The question is which strain along [100] under uniaxial stress brings the maximum zone-centre phonon frequency without LO shift of RuP2 (Pnnm) to 508.3 cm⁻¹, within 0.5 cm⁻¹. Calculations with LDA in VASP 6.6.1 answer it. Runs are possible only at 0, +1, +2 and +3 %.

Run one is at 0 %. It gives 514.7 cm⁻¹. The first setting lay at the edge of the range. The resulting value was too high. The search could only continue in one direction. It continued with +1 %. The value there is 511.5 cm⁻¹.

A straight line through the last two results points to roughly +2.0 %. The next run uses +2 %, the nearest setting. It yields 508.2 cm⁻¹. This is within the tolerance. The search ends.